The aim was a lattice parameter a of 7.9893 Å for Si3N4 (P6_3/m), within 0.0200 Å, by varying the share of Si replaced by Ge. Calculations used PBEsol in VASP. Only 0, 33.3, 50, 83.3 and 100 % are available as settings for the runs.

A first calculation at 50 % yields 7.8376 Å. The value is too low, and one run does not show which way to go. A run at 33.3 % gives 7.7571 Å.

A straight line through the last two runs points to about 81 %. The run at 83.3 %, the nearest setting, gives 7.9791 Å. This is within the tolerance, and the search ends.